This entry tracks a search for the isotropic strain that brings the shortest interatomic distance of ZrB2 (P6/mmm) to 1.866 Å, within 0.004 Å, using PBEsol calculations in the unnamed plane-wave code. Calculations are available only at the following settings: -2.5, -2, -1.5, -1, 0, +0.5, +1, +1.5, +2 and +2.5 %.

At 0 %, the starting point, the result is 1.822 Å. The value so far is too low. Since stretching the lattice lengthens the bonds, the next setting to try is +0.5 %, which gives 1.831 Å. From the last two runs, a linear estimate places the target at about +2.44 %. At +2.5 %, the closest available setting, the result is 1.867 Å. That meets the target within the tolerance, which ends the search after three runs.